How the mean nearest-neighbour distance of ZnGeAsN (P3m1) depends on pressure

For ZnGeAsN (P3m1), I searched for the pressure that gives a mean nearest-neighbour distance of 2.0783 Å, within 0.0020 Å. The runs used PBEsol in SIESTA. The runs are limited to 0, 2.5, 5 and 7.5 GPa.

The first run, at 0 GPa, gives 2.1169 Å. Right now the value is too high. Since pressure usually brings the atoms closer together, I moved to 2.5 GPa. The value there is 2.1021 Å. Drawing a straight line through the last two points puts the target near 6.5 GPa. The nearest setting I can use is 7.5 GPa. It gives 2.0770 Å. That is close enough to the target of 2.0783 Å, and I stopped there.